At what thickness of a film with (001) faces does AgCl (rock salt) reach a band gap of 1.267 eV, within 0.020 eV? Calculations with PBEsol in Quantum ESPRESSO can answer that, as follows. Only the following settings can be run: 5.4, 8.2, 10.9 and 13.6 Å.

The first calculation is at 8.2 Å and yields 0.971 eV. Too low so far. To see which way the value moves, a second run at 5.4 Å is needed, and it gives 1.266 eV. That counts as a match for the target, and the search is finished after two runs.